For MnFe2 (Cmmm), we searched for the biaxial strain in the (001) plane that brings the density to 7.626 g/cm³, allowing a deviation of 0.010 g/cm³, using MEAM as implemented in LAMMPS 22 Jul 2025. Runs are available at 0, +0.5, +1 and +1.5 % and at no other settings.

At +1.5 %, the starting point, the result is 7.605 g/cm³.

The value so far is too low. Since stretching a crystal usually lowers its density, the next run moved to +1 %, which gave 7.654 g/cm³.

We could not find a setting within the tolerance of the target. The neighbouring settings +1 % and +1.5 % give results on either side of 7.626 g/cm³, and +1.5 % is the closer one at 7.605 g/cm³. A linear estimate between them reaches the target near +1.29 %.